At which pressure does the lattice parameter c of NaZnHCl2 (Pmmm) come to 6.7494 Å, within 0.0300 Å? Calculations with PBE in Quantum ESPRESSO 7.5 answer this. Runs are available only at the following settings: 0, 5, 10, 15 and 20 GPa.

A first run at 0 GPa yields 7.1343 Å. At this point the value is too high. We know that pressure usually shortens the lattice parameters. Following that, the next choice is 5 GPa, and the result is 6.9099 Å. Drawing a straight line through the last two results puts the target near 8.6 GPa. The closest setting on offer is 10 GPa, and it gives 6.7648 Å. The result lies within the tolerance, and the search is finished.